**Finding a target ionisation energy among films with (10-10) faces**

Among 14 films with (10-10) faces, the question is which has an ionisation energy of 4.71 eV, within 0.10 eV. To answer it, candidates are calculated in turn with HSE06@PBE in GPAW. All structures were first relaxed with PBEsol. Only then were the listed properties calculated, with a different method. The table below lists the band gap of each candidate, taken from earlier calculations.

```json
[
  {"candidate": "GaSb(10-10)", "crystal structure": "wurtzite", "film": "14.9 Å", "band gap (eV)": 0.899},
  {"candidate": "AgCl(10-10)", "crystal structure": "wurtzite", "film": "14.6 Å", "band gap (eV)": 2.765},
  {"candidate": "BaNaP(10-10)", "crystal structure": "P-62m", "film": "13.6 Å", "band gap (eV)": 1.192},
  {"candidate": "ZrSiC2(10-10)", "crystal structure": "P6_3mc", "film": "14.3 Å", "band gap (eV)": 0.698},
  {"candidate": "Al6SbAs3P2(10-10)", "crystal structure": "P31m", "film": "12.0 Å", "band gap (eV)": 2.200},
  {"candidate": "Cd3Te2Se(10-10)", "crystal structure": "–", "film": "12 Å, Se at the surface", "band gap (eV)": 1.865},
  {"candidate": "CsRbCl2(10-10)", "crystal structure": "P-3m1", "film": "4.0 Å", "band gap (eV)": 5.691},
  {"candidate": "SiC(10-10)", "crystal structure": "wurtzite", "film": "13.3 Å, H-capped", "band gap (eV)": 3.581},
  {"candidate": "AlIn3N4(10-10)", "crystal structure": "–", "film": "12 Å, Al at the surface", "band gap (eV)": 1.127},
  {"candidate": "KTlCl2(10-10)", "crystal structure": "P-3m1", "film": "15.0 Å", "band gap (eV)": 4.612},
  {"candidate": "PbSnS2(10-10)", "crystal structure": "R-3m", "film": "7.1 Å", "band gap (eV)": 1.237},
  {"candidate": "ZnS(10-10)", "crystal structure": "wurtzite", "film": "6.6 Å", "band gap (eV)": 3.586},
  {"candidate": "Mg2ZnO3(10-10)", "crystal structure": "P-3m1", "film": "5.2 Å", "band gap (eV)": 2.858},
  {"candidate": "ZnTe(10-10)", "crystal structure": "P6_3mc", "film": "11.1 Å", "band gap (eV)": 2.172}
]
```

Earlier data on films with (10-10) faces show a tendency that helps here. Those with a larger band gap mostly also have a higher ionisation energy, and the next candidate is chosen accordingly.

We begin with AlIn3N4(10-10). Its ionisation energy comes out as 5.90 eV.

The value is too high. A smaller band gap should help, so ZrSiC2(10-10) (0.698 eV) is next. Its result is 3.50 eV.

A linear estimate from the last two results places the target near a band gap of 0.914 eV. The closest remaining candidate is GaSb(10-10), at 0.899 eV. It gives 4.67 eV.

This crystal meets the target of 4.71 eV, and the search stops after three runs.